# Determination of the pressure at which CsAu (CsCl type) reaches a specified lattice parameter a

The question addressed here is what pressure gives CsAu (CsCl type) a lattice parameter a of 3.899 Å, within 0.010 Å. It is answered by a sequence of PBEsol calculations in Quantum ESPRESSO 7.5. Calculations are available only at the following settings: 0, 1.5, 3 and 4.5 GPa.

At 0 GPa, the initial calculation yields 4.150 Å. So far the result is too high. It is known that pressure usually shortens the lattice parameters. The search therefore moves to 1.5 GPa, which yields 4.041 Å. A linear estimate based on the last two results places the target near 3.5 GPa. The closest setting that can be used is 3 GPa, and it yields 3.965 Å. The straight line defined by the last two runs meets the target at approximately 4.3 GPa. The next run is therefore made at 4.5 GPa, the nearest available setting, giving 3.906 Å. The result is within the tolerance, so no further run is needed. In total, four runs were made.